Which of the crystals of space group P3m1 that contain sulfur has the wanted minimum direct gap

The question is this. Which of 11 crystals of space group P3m1 that contain sulfur has a minimum direct gap of 1.19 eV, within 0.06 eV? The minimum direct gap is calculated for one candidate at a time, with LDA in GPAW. Each structure had first been relaxed with a different method, PBE.

Each candidate is listed with its mean atomic mass, which is known beforehand.

```
candidate,mean atomic mass (u)
Mg3TeSeS,51.92
Mg5Zn3SeS7,38.82
Zn3TeSeS,72.46
Mg2SeS,39.91
Mg3HgS4,50.22
Cd3HgS4,83.26
Cd2SeS,83.96
Ca2Zn2SeS3,48.26
ScCuS2,43.16
MgZnSeS,50.18
Zn3Sn5SeS7,68.32
```

We draw on earlier results for crystals of space group P3m1 that contain sulfur. In these, a higher mean atomic mass usually comes with a smaller minimum direct gap. The search is guided accordingly. The first candidate is MgZnSeS. Its minimum direct gap comes out as 1.41 eV. Too high. We move to a higher mean atomic mass and select Mg3TeSeS, with 51.92 u. There the value is 1.22 eV. This is the crystal we were looking for.